Reaching a wanted band gap in GaP (zinc blende) by adjusting the share of P replaced by As

Using PBE in VASP, we search for the share of P replaced by As at which the band gap of GaP (zinc blende) equals 0.970 eV to within 0.070 eV. Here the choice is limited: a run can be performed at 0, 25, 50, 75 and 100 %, and at no other setting.

Starting at 25 %, we obtain 1.160 eV. Since the result is too high and one point does not reveal the direction, we try 0 % next and obtain 1.585 eV. The direction was wrong, so we move to the other side, to 50 %, and find 0.806 eV. The search ends without a setting that hits the target. The results for the neighbouring settings 25 % and 50 % bracket 0.970 eV, but neither lies within the tolerance. Interpolating linearly between them, the target would be reached at about 38 %, while the closest actual result is that of 50 %, 0.806 eV.